The aim is to find which of 13 films with (010) faces has an electron affinity of 4.54 eV, within 0.04 eV. The electron affinity is calculated with PBE in GPAW, one candidate at a time. Each candidate's band gap, as obtained in earlier calculations, is given in the table.

<table>
<tr><th>candidate</th><th>crystal structure</th><th>film</th><th>band gap (eV)</th></tr>
<tr><td>Ga2InAs3(010)</td><td>Imm2</td><td>6.2 Å</td><td>0.24</td></tr>
<tr><td>CsGeBr2Cl(010)</td><td>Cm</td><td>8.0 Å</td><td>3.02</td></tr>
<tr><td>Ti2N2O(010)</td><td>Cc</td><td>7.7 Å</td><td>1.73</td></tr>
<tr><td>SiSn(010)</td><td>Amm2</td><td>10.7 Å, H-capped</td><td>0.15</td></tr>
<tr><td>Ag2GeS3(010)</td><td>Cmc2_1</td><td>7.0 Å</td><td>1.24</td></tr>
<tr><td>HfTiO4(010)</td><td>Pc</td><td>15.0 Å</td><td>2.90</td></tr>
<tr><td>ZnCdHg2S4(010)</td><td>Cm</td><td>10.3 Å</td><td>1.12</td></tr>
<tr><td>AlGa2N3(010)</td><td>Imm2</td><td>14.3 Å</td><td>2.01</td></tr>
<tr><td>Al2O3(010)</td><td>Pnnm</td><td>19.4 Å</td><td>3.26</td></tr>
<tr><td>Au2O3(010)</td><td>Fdd2</td><td>13.0 Å</td><td>0.24</td></tr>
<tr><td>HfO2(010)</td><td>Pca2_1</td><td>5.0 Å</td><td>3.49</td></tr>
<tr><td>ZrHfO4(010)</td><td>Pc</td><td>5.1 Å</td><td>3.36</td></tr>
<tr><td>AlIn2As3(010)</td><td>Cc</td><td>19.2 Å</td><td>0.68</td></tr>
</table>

Among films with (010) faces, a larger band gap has mostly gone with a smaller electron affinity in earlier results. The search uses this as a guide.

1. Ga2InAs3(010) comes first and gives 4.75 eV.
2. To lower the result, ZnCdHg2S4(010) is chosen for its larger band gap of 1.12 eV. It gives 4.68 eV.
3. A straight line through the last two points meets the target at a band gap of about 2.88 eV, so HfTiO4(010) (2.90 eV) is next. It gives 4.36 eV.
4. The last two results, joined by a straight line, point to a band gap of about 1.90 eV. The nearest candidate left is AlGa2N3(010) (2.01 eV), which gives 3.85 eV.
5. AlGa2N3(010) takes the result further from the target, contrary to expectation from its band gap. Other factors matter, and the search continues. To raise the result, Ag2GeS3(010) is chosen for its smaller band gap of 1.24 eV. It gives 4.51 eV.

The target of 4.54 eV is met by Ag2GeS3(010), at 4.51 eV, after five runs.